We want to find the pressure at which B2PN (Pmm2) has a minimum direct gap of 2.22 eV, within 0.01 eV. The runs are done with HSE06@PBE in GPAW. Keep in mind that the geometries come from a rev-vdW-DF2 relaxation carried out beforehand. Keep in mind that calculations are available only at 0, 0.5, 1 and 1.5 GPa, so the answer has to be one of these settings.

We start at 1.5 GPa and obtain 2.18 eV. A value that is too low at an extreme setting leaves only one direction open. Accordingly, 1 GPa was examined next, and it gave 2.23 eV. That is within the tolerance, which ends the search after two runs. An interpolation between the calculated points puts the exact value of 2.22 eV at roughly 1.100 GPa.